Worked example: which biaxial strain in the (0001) plane yields the wanted density for NaAsF6 (R-3)

We want the biaxial strain in the (0001) plane at which NaAsF6 (R-3) has a density of 3.13 g/cm³. A deviation of up to 0.01 g/cm³ is acceptable. The calculations use PBE in SIESTA 5.4.2. Runs are possible only at the settings -3.6, -2.4, -1.2 and 0 %.

The first run is at 0 %. It gives 3.09 g/cm³. The value so far is too low. We know that stretching a crystal usually lowers its density. This tells us which side to search. The next setting is -2.4 %, and it gives 3.19 g/cm³.

A straight line through the last two runs reaches the target at about -1.0 %. The nearest available setting is -1.2 %. It gives 3.13 g/cm³. The value matches the target within the tolerance. The search is complete after three runs.